The minimum optical phonon frequency of crystals of space group P-4m2: picking a crystal that meets a target

Here is a search problem. Which of these 10 crystals of space group P-4m2 has a minimum optical phonon frequency of 135 cm⁻¹ to within 6 cm⁻¹? We answer it with UPET 0.3.1 at the PET-OMat-S level, one candidate after another. From earlier calculations we already know the volume per atom of every candidate:

```json
[
  {"candidate": "B2PN", "volume per atom (Å³)": 8.8},
  {"candidate": "Ni2BiBr", "volume per atom (Å³)": 22.0},
  {"candidate": "Mn4Co2SiSn", "volume per atom (Å³)": 12.3},
  {"candidate": "MnAl2ReSi2", "volume per atom (Å³)": 15.2},
  {"candidate": "FeCoNi3Pt3", "volume per atom (Å³)": 12.9},
  {"candidate": "MnAl2ReGe2", "volume per atom (Å³)": 16.0},
  {"candidate": "CuInS2", "volume per atom (Å³)": 21.7},
  {"candidate": "MnAl2ReSn2", "volume per atom (Å³)": 18.4},
  {"candidate": "RbGaCuN2", "volume per atom (Å³)": 17.8},
  {"candidate": "NbSiC2", "volume per atom (Å³)": 12.5}
]
```

This trend holds for crystals of space group P-4m2 in earlier results: a larger volume per atom mostly comes with a lower minimum optical phonon frequency. It helps us decide which candidate to try.

As a first try we take Ni2BiBr. The calculated minimum optical phonon frequency is 60 cm⁻¹. This is too low, so a crystal with a smaller volume per atom is chosen next: MnAl2ReSn2, with a volume per atom of 18.4 Å³. It gives 80 cm⁻¹. Being below the target, the result points to a smaller volume per atom. For MnAl2ReGe2 (volume per atom 16.0 Å³), the calculation gave 93 cm⁻¹. Since the result is too low, MnAl2ReSi2 comes next. Its volume per atom of 15.2 Å³ is smaller. The calculation gives 130 cm⁻¹. The result is close enough, so the search can stop here with this crystal.